Using r2SCAN in VASP 6.6.1, we calculate the Fermi velocity of 16 crystals of space group Pmm2 that contain nitrogen, one at a time, until we find one at 6.2 ×10⁵ m/s within 0.2 ×10⁵ m/s. For each candidate, the volume per atom is already known from earlier calculations. The values are collected in the following table.

\begin{tabular}{lr}
\hline
candidate & volume per atom (Å³) \\
\hline
VMoN2 & 9.3 \\
BaPbNCl & 27.3 \\
TaNbCN & 11.2 \\
GaBAsN & 13.6 \\
AlAsPN & 15.6 \\
VWN2 & 9.4 \\
TiNbCN & 10.8 \\
CrWN2 & 9.2 \\
WMoSiN & 12.8 \\
Ti2CN & 10.3 \\
AlInAsN & 18.2 \\
AlGaBiN & 19.5 \\
AlBPN & 11.1 \\
TaMoN2 & 10.5 \\
AlGaSbN & 18.5 \\
TiNbN2 & 10.3 \\
\hline
\end{tabular}

Earlier results show that, for crystals of space group Pmm2 that contain nitrogen, the Fermi velocity is mostly higher where the volume per atom is larger. This is the rule we use to pick candidates.

We begin with AlGaBiN, which gives 7.8 ×10⁵ m/s. We are too high, which points to a crystal with a smaller volume per atom. With 13.6 Å³, GaBAsN fits, and it gives 5.4 ×10⁵ m/s. Drawing a straight line through the last two results, we expect the target near a volume per atom of 15.6 Å³. The closest remaining candidate is AlAsPN, at 15.6 Å³, which gives 6.3 ×10⁵ m/s. That makes this crystal the one we wanted, and the search is done.